A target density for ZnPb2Te2Se (P3m1) and the pressure that yields it

The density of ZnPb2Te2Se (P3m1) depends on the pressure. We look for the pressure that gives 7.715 g/cm³, within 0.060 g/cm³. For this we run PET-OMat-S calculations in UPET 0.3.1. Only a fixed set of settings is available. These are 0, 1.5, 3 and 6 GPa.

We start at 0 GPa. The result is 7.205 g/cm³. The result so far is too low. We know that pressure raises the density. So the next run uses 3 GPa. It gives 8.081 g/cm³. A straight line through the last two runs reaches the target at about 1.7 GPa. The nearest available setting is 1.5 GPa. It gives 7.744 g/cm³. The value lies within the tolerance. We stop after three runs.